The target is a density of 6.275 g/cm³ for CdF2 (fluorite), within 0.009 g/cm³. The setting to vary is biaxial strain in the (001) plane. Each run uses r2SCAN in GPAW 26.7.0. The settings at which a calculation may be performed are restricted to 0, +0.8, +1.6 and +2.4 %.

At 0 %, the first run yields 6.397 g/cm³. So far the result was too high. It is known that stretching a crystal usually lowers its density. That pointed to +0.8 % as the next setting. The run gave 6.335 g/cm³. A linear estimate from the last two runs points to about +1.57 %. The run at +1.6 % is the nearest possible. Its value is 6.272 g/cm³. The target is met within the tolerance. That ends the search after three runs.